We have 11 single layers and want the one whose electron affinity is 4.5 eV, give or take 0.1 eV. Each candidate is calculated separately with HSE06@PBE in GPAW. Before these calculations, the structures had been relaxed with a different method, LDA. Previous calculations have already provided the band gap of all candidates, as shown here:

| candidate | band gap (eV) |
|---|---|
| AlN | 4.1 |
| GeBi2Te2S2 | 0.6 |
| ZnCd3F8 | 6.2 |
| GaN | 3.7 |
| PtSnSeS3 | 1.8 |
| PbS | 2.1 |
| HfS2 | 2.0 |
| HfSeS | 1.4 |
| SnS2 | 2.4 |
| MgBr2 | 6.2 |
| BN | 5.6 |

For single layers, previous results suggest that the band gap and the electron affinity tend to move in opposite directions. So a candidate with a larger band gap is likely to have a smaller electron affinity.

1. The calculation for PbS, the first candidate, gives 2.5 eV.
2. We are below the target, so I chose GeBi2Te2S2, which has a smaller band gap (0.6 eV). The calculation gives 4.6 eV.

So this crystal is the one, found after two runs.